Screening crystals of four elements by density

Among 9 crystals of four elements, I search for a density of 11.460 g/cm³ within 0.300 g/cm³, using PET-MAD-S 1.6 in UPET 0.3.1 for one candidate after another.

I already have the mean atomic mass for every candidate, as listed here.

```
candidate           mean atomic mass (u)
ZrTi2Pb3O9 (Pmm2)                  63.50
Mg3Cd5SeS7 (R3m)                   58.65
Al2Ga2P3N (C2)                     37.54
Na2Li2TeSe3 (P3m1)                 53.05
TiTaSiGe (Pmn2_1)                  82.38
TaW2SiGe5 (Cm)                    104.43
PdPtBiSb (P3m1)                   158.06
ZrTaSiGe (Pm)                      93.22
MgZn3Cd2O6 (C222)                  45.10
```

My choice was guided by earlier results for crystals of four elements. In these, a higher mean atomic mass mostly comes with a higher density.

Al2Ga2P3N comes first, and its density is 3.562 g/cm³. The result is too low. I move to a higher mean atomic mass and try TaW2SiGe5 (104.43 u), which gives 11.493 g/cm³. It matches the target of 11.460 g/cm³, so the search ends with this crystal.